## Finding the thickness of a film with (001) faces that gives MgO (rock salt) a chosen electron affinity

Here the thickness of a film with (001) faces serves as the setting to be tuned. The goal is an electron affinity of 1.12 eV for MgO (rock salt), within 0.01 eV, as calculated with r2SCAN in VASP 6.6.1. The calculations are available only at the following settings: 6.3, 8.4, 10.5 and 12.6 Å.

A first calculation is made at 6.3 Å. It yields 1.30 eV.

The first run was made at an extreme setting. Its result was too high. This left only the settings on one side as candidates. The next choice was 10.5 Å, which gave 1.15 eV.

The last step went the right way but not far enough. The next run is at 12.6 Å, further on. It gives 1.12 eV.

The result meets the target of 1.12 eV within the tolerance. No further run is needed, and the search ends after three runs.